For BP (P-6m2), the minimum direct gap depends on the biaxial strain in the (0001) plane. The search seeks a minimum direct gap of 1.301 eV, within 0.008 eV. The calculations use GPAW with HSE06@PBE. The calculations used structures relaxed beforehand with rev-vdW-DF2. Calculations are available only at -2, -1, 0, +1 and +2 %.

At +2 %, the first result is 1.321 eV. A result that is too high at an extreme setting leaves settings on one side only. The search therefore continued with 0 %. This run gave 1.242 eV. The target lies between the results at 0 % and +2 %. The next run is at +1 %, between the two. It gives 1.282 eV. The search ended without a suitable setting. The settings +1 % and +2 % are neighbours, and the target lies between their results. Neither result is within the tolerance. The closest is +1 %, with 1.282 eV. Linear interpolation places the target of 1.301 eV at about +1.5 %.